At what pressure does the lattice parameter a of Ti2Cd2P3Cl3 (C2/m) reach 16.520 Å, within 0.050 Å? Calculations with PBE+D3(BJ) in the unnamed code answer this. The settings that can be computed are 0, 1.5, 3, 4.5 and 6 GPa.

Starting at 0 GPa gives a value of 17.278 Å.
The last result was too high. The choice of the next setting follows from the fact that pressure usually shortens the lattice parameters. That setting is 1.5 GPa. It yields 16.897 Å.
A linear estimate from the last two runs puts the target near 3.0 GPa. The run is made at 3 GPa, the closest available setting. The result is 16.620 Å.
Still short of the target, though the last step helped. The search goes on to 4.5 GPa. There the value is 16.393 Å.
The target of 16.520 Å is bracketed by 3 GPa and 4.5 GPa. These are adjacent settings. Neither result lies within the tolerance. 3 GPa gives the closest value, 16.620 Å. On a straight line between the two, the target is reached at about 3.7 GPa.